This part asks at which pressure the lattice parameter c of Na2HgGeO4 (Pmm2) comes to 7.224 Å, with a tolerance of 0.007 Å. To answer this, calculations were run with SevenNet-0+D3(BJ) in SevenNet 0.13.0. Only a fixed set of settings is available for the runs, namely 0, 1.5, 3 and 4.5 GPa.

Starting at 1.5 GPa, the calculated value is 7.180 Å. The current result is too low. From physics it is known that pressure usually shortens the lattice parameters. Following this, the next run used 0 GPa and gave 7.228 Å. This result is close enough to the target of 7.224 Å, and the search stops after two runs.